# The share of P replaced by Sb at which GaAlP2 (Cm) attains a prescribed formation energy

This section seeks the share of P replaced by Sb for which GaAlP2 (Cm) attains a formation energy of −0.124 eV/atom, allowing a deviation of 0.010 eV/atom. The formation energy is calculated with PBEsol using ABINIT. Runs were possible at 0, 33.3, 50, 83.3 and 100 % only, and the discussion below is confined to these settings.

As a starting point, the calculation at 50 % gives −0.248 eV/atom. As the value falls short of the target and the direction of change is not yet known, a second run is carried out at 33.3 %. It gives −0.338 eV/atom. Drawing a straight line through the two most recent results, the target would be met at approximately 73 %. The calculation is therefore made at 83.3 %, the nearest available setting, and gives −0.147 eV/atom. Although the change went the right way, it fell short of the target, so the setting is advanced to 100 %. The result there is −0.120 eV/atom. With this result, the target of −0.124 eV/atom is met within the tolerance, and the search concludes after four runs.

For reference, the following table lists every run in the sequence in which it was performed.

```
share replaced (%)  formation energy (eV/atom)
50                                      −0.248
33.3                                    −0.338
83.3                                    −0.147
100                                     −0.120
```